Among 12 crystals of space group P-43m, the aim was a band gap of 2.327 eV to within 0.090 eV. Each candidate was calculated in turn with PBEsol in FLEUR MaX-R8.1. Before these calculations, the crystal structures were relaxed with r2SCAN.

The table gives the mean atomic mass of each candidate, known in advance.

<table>
<tr><th>candidate</th><th>mean atomic mass (u)</th></tr>
<tr><td>Ga4SbAs3</td><td>78.18</td></tr>
<tr><td>TaCu3Se4</td><td>85.93</td></tr>
<tr><td>Si7Ge</td><td>33.65</td></tr>
<tr><td>Be4Se3O</td><td>36.12</td></tr>
<tr><td>Lu3YNi4Sb4</td><td>111.30</td></tr>
<tr><td>Be4Te3O</td><td>54.36</td></tr>
<tr><td>VCu3Se4</td><td>69.68</td></tr>
<tr><td>Al4SbAs3</td><td>56.81</td></tr>
<tr><td>Na3Ag5Se4</td><td>77.02</td></tr>
<tr><td>Sc3AlN4</td><td>27.23</td></tr>
<tr><td>Be4S3O</td><td>18.53</td></tr>
<tr><td>MgHg3Te4</td><td>142.06</td></tr>
</table>

We relied on a trend seen earlier for crystals of space group P-43m, where those with a higher mean atomic mass mostly had a smaller band gap.

1. We started with MgHg3Te4, which gave 0.000 eV.
2. Too low: the next choice was Be4Te3O, whose mean atomic mass was lower at 54.36 u. The result was 0.000 eV.
3. The value fell short of the target, so we moved to a lower mean atomic mass and took Be4S3O (18.53 u), which gave 2.342 eV.

With this result the crystal was identified, and the search was complete.